Using SIESTA with LDA, candidates from 9 films with (100) faces that contain arsenic are calculated one by one until the electron affinity matches 3.740 eV within 0.040 eV. Structures were not relaxed with the method used here but earlier, with PBEsol. Known from earlier calculations, the band gap of each candidate is given in the following table.

```
candidate,crystal structure,film,band gap (eV)
Ga3AsN2(100),Imm2,5.1 Å,0.932
Ga2AsCl(100),Pmn2_1,6.0 Å,0.659
In3AsN2(100),Imm2,5.6 Å,0.568
In5SbAs4(100),I-4m2,8.8 Å,0.706
AlGa4As3P2(100),I-4m2,7.9 Å,1.030
AlGaInAs3(100),Imm2,4.1 Å,1.514
Al5As4P(100),I-4m2,4.0 Å,1.949
Ga4InAs5(100),I-4,13.7 Å,0.740
Al2InSbAs2(100),Imm2,6.3 Å,0.148
```

Among films with (100) faces that contain arsenic, earlier results show that a larger band gap mostly goes with a smaller electron affinity. We use this to choose the next candidate.

As a first candidate, Ga3AsN2(100) gives 4.464 eV. The result is too high, so the search moves to a larger band gap. For AlGaInAs3(100), with 1.514 eV, the value is 3.753 eV. That is within the tolerance, so this crystal is the answer, found after two runs.